Using PBE in VASP 6.6.1, runs on AlInSe3 (R-3c) are made at several values of pressure until the lattice parameter a comes to 6.6984 Å, within 0.0090 Å. Only the settings 0, 2, 4, 6 and 8 GPa were available for the calculations.

Starting at 8 GPa, the calculation yielded 6.6176 Å.

The present result is too low, and because pressure usually shortens the lattice parameters, the appropriate side of the range is clear. The next run, at 6 GPa, returned 6.6537 Å.

A linear estimate from the last two results places the target near 3.5 GPa. The run at 4 GPa, the closest setting available, gave 6.6992 Å.

This result falls within the accepted tolerance around the target of 6.6984 Å. No further setting was tested.

The following table lists the runs in the order of their execution.

```
pressure (GPa)   a (Å)
8               6.6176
6               6.6537
4               6.6992
```